For Fe6CoPt (P4/mmm), the biaxial strain in the (110) plane is to be found at which the density equals 10.53 g/cm³ to within 0.02 g/cm³. The question is answered by calculations with EAM, using LAMMPS. No settings other than -3, -1.5, 0, +1.5 and +3 % were considered in the calculations.

First, a run at 0 % is performed, giving 10.64 g/cm³. The next run used +1.5 %, which gave 10.53 g/cm³. This setting was chosen on the side indicated by physics, since stretching a crystal usually lowers its density and the preceding value was too high. This value lies within the tolerance, so the search was concluded after two runs.